## Search for a specified band gap in crystals of space group I-42m

The aim is to find, among 11 crystals of space group I-42m, one whose band gap equals 3.35 eV within 0.05 eV. Candidates are calculated one at a time with evGW0@PBEsol, using VASP. The crystal structures had been relaxed with r2SCAN before these calculations.

The mean atomic mass, known beforehand for all candidates, is given in the table below.

```
candidate   mean atomic mass (u)
ZnGa2SnN4                     47
Be2GaCuS4                     35
Be2InCuS4                     41
ZnGa2SiN4                     36
Zn2AlAgSe4                    73
Zn2AlAgS4                     49
ZnGa2GeN4                     42
HfZnGa2N4                     55
Be2AlCuS4                     30
HfSn3O8                       55
ZnCd3S4                       66
```

Earlier results for crystals of space group I-42m show that those with a higher mean atomic mass mostly have a smaller band gap. This guides the choice of candidates.

ZnGa2SiN4 is calculated first and gives a band gap of 4.21 eV.

To lower the result, we select HfZnGa2N4, with a higher mean atomic mass of 55 u. Its value is 3.37 eV.

This crystal is therefore the one sought, found after two runs.